## A search among crystals that contain lead for a prescribed mean nearest-neighbour distance

For 13 crystals that contain lead, the mean nearest-neighbour distance is computed candidate by candidate with PBEsol in Quantum ESPRESSO 7.5 until one reaches 3.0884 Å within 0.0400 Å. The candidates and their known mean atomic mass:

```
candidate           mean atomic mass (u)
HfPb (CsCl type)                     193
SrTi2PbO6 (Amm2)                      49
Ca2Pb2BiSbS (I4mm)                   122
PbSO3 (P2_1/m)                        57
LaCoPb2 (Cmcm)                       153
Sr2TiPbO6 (P4mm)                      53
Y5Pb3 (P6_3/mcm)                     133
Zn5PbS6 (P3m1)                        61
La2GePbO6 (P4/mmm)                    65
HfPbO3 (Amm2)                         87
MgPbAs2 (P3m1)                        95
Sc5Pb3 (P6_3/mcm)                    106
Ti2NbPbO6 (P4/mmm)                    49
```

Among crystals that contain lead, previous calculations indicate that those with a higher mean atomic mass mostly have a larger mean nearest-neighbour distance, which is used to select the next candidate.

1. The first candidate, Ti2NbPbO6, gives a mean nearest-neighbour distance of 2.0693 Å.
2. The result is too low. Next is a crystal with a higher mean atomic mass: LaCoPb2, with 153 u. It gives 2.7246 Å.
3. The value falls short of the target. HfPb, whose mean atomic mass is higher at 193 u, is calculated next. It gives 3.0858 Å.

This crystal meets the criterion. The search ends after three runs.